Finding the thickness of a film with (10-10) faces that gives Ti (P6/mmm) a chosen work function

Using PBE in VASP 6.6.1, we look for the thickness of a film with (10-10) faces at which Ti (P6/mmm) has a work function of 3.579 eV, give or take 0.005 eV. In this workflow the setting can take the values 6.6, 10.6, 14.5 and 18.5 Å and nothing in between.

A first run at 14.5 Å yields 3.489 eV.

Since the result is too low and a single point says nothing about the direction, we add a run at 18.5 Å, which gives 3.484 eV.

The result moved away from the target. A run on the other side, at 6.6 Å, gives 3.579 eV.

That is close enough to 3.579 eV to fall within the tolerance, and the search stops after three runs.